The density of ZnSe (zinc blende) depends on the pressure. We seek the setting that gives 5.372 g/cm³, within 0.008 g/cm³, using calculations with PBEsol in GPAW. Calculations are available only at the following settings: 0, 0.5, 1 and 2 GPa.

We begin at 2 GPa, which yields 5.526 g/cm³. As the value found so far is too high and pressure raises the density, the search continues with 0.5 GPa. The result at this setting is 5.412 g/cm³. A straight line through the last two runs reaches the target at about −0.03 GPa. The nearest available setting is 0 GPa, which gives 5.372 g/cm³. The result therefore meets the target within the tolerance. In total, three runs were needed.